At which pressure does the volume per atom of MgSiAs2 (I-42d) come to 22.71 Å³, within 0.04 Å³? We answer this with PET-MAD-S 1.6 runs in UPET. The setup allows runs at 0, 0.5, 1 and 2 GPa and at no other settings.

We begin with 0 GPa, which yields 23.46 Å³. We know that pressure lowers the volume per atom. With the value too high, the next setting is 0.5 GPa, and it returns 23.27 Å³. We fit a straight line to the last two runs, which hits the target near 1.97 GPa. The run at 2 GPa, closest to that, gives 22.73 Å³. The result falls within the tolerance, and the search ends.